### The biaxial strain in the (0001) plane at which Na2TaNbO6 (R3) attains a prescribed mean nearest-neighbour distance

We determine the biaxial strain in the (0001) plane for which the mean nearest-neighbour distance of Na2TaNbO6 (R3) comes to 2.036 Å, within 0.004 Å, by a sequence of calculations with SevenNet-0+D3(BJ) in SevenNet 0.13.0. At settings other than -3, -1.5, 0, +1.5 and +3 %, no runs could be done.

The search begins at 0 %, where the result is 2.019 Å. The current result is too low, and stretching a crystal usually moves its atoms apart. This fixes the side on which the next setting is chosen. At +3 % the calculation gives 2.057 Å.

A straight line through the last two runs reaches the target at about +1.3 %. The nearest available setting is +1.5 %, which gives 2.038 Å. This lies within the tolerance, and the search ends after three runs.